## ZnPt (P4/mmm): finding the right pressure for a target change in volume per atom

Task: tune the pressure until ZnPt (P4/mmm) has a change in volume per atom of -2.693 %, within 0.300 %. All runs are PBE in SIESTA. The available settings are limited to 3, 6, 9 and 12 GPa, and the answer must be sought among these.

The first run, at 12 GPa, gives -5.662 %. Since the first run already used an extreme setting and its value was too low, the search can only move one way. 9 GPa is next and gives -4.567 %. From a straight line through the two latest results, the target should be near 3.9 GPa. At 3 GPa, the closest option, the result is -1.726 %. Drawing a straight line through the last two points puts the target near 5.0 GPa. So next is 6 GPa: -3.220 %. Between 3 GPa and 6 GPa, which sit next to each other among the available settings, the result passes through -2.693 %, but neither run lands within the tolerance. We keep 6 GPa as the closest, at -3.220 %. Drawing a straight line between the two gives about 4.9 GPa for the target.

All runs so far, in the order we ran them:

```
pressure (GPa)  change in volume (%)
12                            -5.662
9                             -4.567
3                             -1.726
6                             -3.220
```